The question here is which thickness of a film with (11-20) faces brings the surface energy of Bi4Te2Se (R-3m) to 0.482 J/m², within 0.008 J/m². We answer it with PBEsol calculations in Quantum ESPRESSO. Only 4.4, 6.6, 8.8 and 11 Å are available as settings for the runs.

We start at 8.8 Å and get 0.507 J/m². It is too high so far, but one run alone cannot tell us which way to move. A second run at 11 Å gives 0.539 J/m². Moving that way took the value away from the target. On the other side, at 6.6 Å, the run gives 0.484 J/m². With this result inside the tolerance, the search is complete after three runs.